We look for a crystal with an effective hole mass of 0.548 mₑ, allowing 0.070 mₑ, among 15 crystals that contain aluminium. One candidate at a time is calculated with PBEsol in VASP 6.6.1. Values of the band gap for all candidates, known from earlier calculations, are given here.

```
candidate,band gap (eV)
Al2In2AsP3 (Pm),0.926
Al5GaSb3As3 (Pm),0.505
ScAlGaN3 (I4mm),0.701
Li2AlInSe4 (I-4),2.161
Al3SbAsP (Imm2),0.996
ScAlN2 (I4_1/amd),0.839
Al2Ga5InP8 (I-4),1.493
Al2Ag2SO3 (C2),0.721
Al5B2As7 (R3m),0.352
AlInAs2 (I-42d),0.733
LuYAl2O6 (I-42m),3.747
ScAlIn2N4 (I-4),1.673
AlGaAsN (I2_12_12_1),1.054
AlGaCdTe4 (I-4),1.321
Sc2Al3GaN6 (C2/m),1.631
```

For crystals that contain aluminium, previous results suggest a simple guide: where the band gap is larger, the effective hole mass is mostly larger as well. The candidates are picked with this in mind.

1. We begin with AlGaCdTe4. Its effective hole mass comes out as 0.249 mₑ.
2. That is too low, so the next candidate has a larger band gap: ScAlIn2N4, with 1.673 eV. It gives 3.525 mₑ.
3. Joining the last two results by a straight line, the target falls at a band gap of roughly 1.353 eV. Among those left, Al2Ga5InP8 with 1.493 eV is nearest, and its result is 0.237 mₑ.
4. Since the result lies below the target, we turn to a crystal with a larger band gap. This is Sc2Al3GaN6, at 1.631 eV, and it gives 0.513 mₑ.

The search ends with this crystal, after four runs.